Locating a chosen density of states near the Fermi level among crystals that contain niobium

The task is to find, among 9 crystals that contain niobium, one whose density of states near the Fermi level is 0.83 states/eV per atom within 0.03 states/eV per atom. Candidates are calculated one by one with PBE, using GPAW. Each candidate has a mean nearest-neighbour distance known from earlier calculations. These values appear in the following table.

```
candidate          mean nearest-neighbour distance (Å)
KNb2BiO6 (P4/mmm)                                2.184
TaNbP2 (Pmm2)                                    2.543
HfTa2NbC4 (Cmmm)                                 2.248
TaNbSi (P3m1)                                    2.558
Nb3Ge (Pm-3n)                                    2.653
HfNbGe2 (R-3m)                                   2.656
NbW (Cmme)                                       2.758
NbRh (P4/mmm)                                    2.801
Nb2GeSn (P3m1)                                   2.841
```

Earlier results for crystals that contain niobium show that those with a larger mean nearest-neighbour distance mostly have a higher density of states near the Fermi level. This trend guides the choice of candidates.

Calculated first, TaNbP2 has a density of states near the Fermi level of 0.19 states/eV per atom. Below the target as it is, this result calls for a crystal with a larger mean nearest-neighbour distance. The choice falls on Nb2GeSn, with 2.841 Å, which gives 0.97 states/eV per atom. A linear estimate from the two latest results places the target near a mean nearest-neighbour distance of 2.788 Å. Among the remaining candidates, NbRh (2.801 Å) is closest, and its result is 0.85 states/eV per atom. That matches the target of 0.83 states/eV per atom within the tolerance, so this is the crystal that was looked for.